Which of 13 crystals that contain platinum has a volume per atom of 13.389 Å³, to within 0.200 Å³? The volume per atom is obtained candidate by candidate from PBEsol calculations in GPAW.

The following table gives the known mean atomic mass of every candidate.

| candidate | structure | mean atomic mass (u) |
|---|---|---|
| NiPtSiGe | P2_1/m | 89 |
| NbPt2 | Immm | 161 |
| NiPt | P-3m1 | 127 |
| CoPt | Pmma | 127 |
| LuGa2Pt | P4/mmm | 127 |
| Pt3Si2 | Cmcm | 128 |
| Pd5PtGe3 | Amm2 | 105 |
| Zr2NiPt | P4/mmm | 109 |
| ZrPt | CsCl type | 143 |
| Fe2CoPt | Cmcm | 91 |
| Al3NiPtIr | P4mm | 88 |
| FePt3Si4 | R3 | 94 |
| TaAlCuPt | F-43m | 117 |

Earlier calculations on crystals that contain platinum indicate that mean atomic mass and volume per atom mostly rise together: a higher mean atomic mass usually accompanies a larger volume per atom. The candidates are chosen accordingly.

1. Calculated first, Pt3Si2 has a volume per atom of 14.884 Å³.
2. A result above the target calls for a crystal with a lower mean atomic mass. The next candidate, Pd5PtGe3 (105 u), gives 14.856 Å³.
3. The value lies above the target. The search therefore moves to Al3NiPtIr, with a lower mean atomic mass of 88 u, and obtains 13.206 Å³.

This crystal is therefore the one sought, and the search ends.